### Search of films that contain nitrogen for a wanted surface energy

For 8 films that contain nitrogen, the aim was to find one with a surface energy of 1.216 J/m², within 0.060 J/m². The surface energy was obtained one candidate at a time, with AM05 in SIESTA 5.4.2. For each candidate the mean nearest-neighbour distance was known beforehand from earlier calculations, as shown in the following table.

| candidate | crystal structure | film | mean nearest-neighbour distance (Å) |
|---|---|---|---|
| InN(110) | zinc blende | 5.4 Å | 2.112 |
| SrZnNF(100) | P4/nmm | 3.7 Å | 2.204 |
| Hf3C2N(001) | I4/mmm | 13.7 Å | 2.220 |
| AlN(11-20) | wurtzite | 4.7 Å | 1.837 |
| Na3N(11-20) | P6/mmm | 4.4 Å | 2.378 |
| Ba2N(10-11) | R-3m | 16.8 Å | 2.636 |
| YSc2N3(110) | I4/mmm | 9.3 Å | 2.209 |
| Cd2NF(11-20) | R-3m | 3.5 Å | 2.217 |

The candidates were chosen with the help of earlier results for films that contain nitrogen, in which a larger mean nearest-neighbour distance mostly goes together with a lower surface energy.

For AlN(11-20), the first candidate, the surface energy came out as 2.604 J/m².

To bring the result down, Hf3C2N(001) was taken next, as its mean nearest-neighbour distance of 2.220 Å is larger. It gave 2.045 J/m².

The result exceeded the target, and Na3N(11-20), whose mean nearest-neighbour distance was 2.378 Å, was chosen for its larger mean nearest-neighbour distance. It gave 0.193 J/m².

No crystal meeting the criteria was identified in three runs. A mean nearest-neighbour distance in the range 2.220 Å to 2.378 Å is indicated by the results and by the rule used for the search, but no candidate that has not yet been tried lies in that range. The best result, 2.045 J/m², was obtained for Hf3C2N(001).